For W (bcc), we search for the biaxial strain in the (001) plane that yields a mean nearest-neighbour distance of 2.7577 Å within 0.0020 Å, running PET-OMat-S calculations in UPET 0.3.1. Only the settings -4.5, -3, -1.5 and 0 % enter the calculations, so the answer must come from among them.

The search starts at -3 %, where the result is 2.7297 Å.

The value so far is too low. Since stretching a crystal usually moves its atoms apart, the search moves to 0 %, which gives 2.7590 Å. The value now falls within the tolerance, which ends the search after two runs.